We ask at which biaxial strain in the (001) plane the mean nearest-neighbour distance of AlGaIn2P4 (P-4m2) reaches 2.4425 Å, within 0.0007 Å. GFN1-xTB calculations in tblite answer this. Calculations are available only at -1, -0.5, 0, +0.5 and +1 %.

Run one uses 0 % and gives 2.4464 Å. The value so far is too high. Since stretching a crystal usually moves its atoms apart, the next run uses -0.5 %. It gives 2.4426 Å. This is within the tolerance of the target, so the search stops.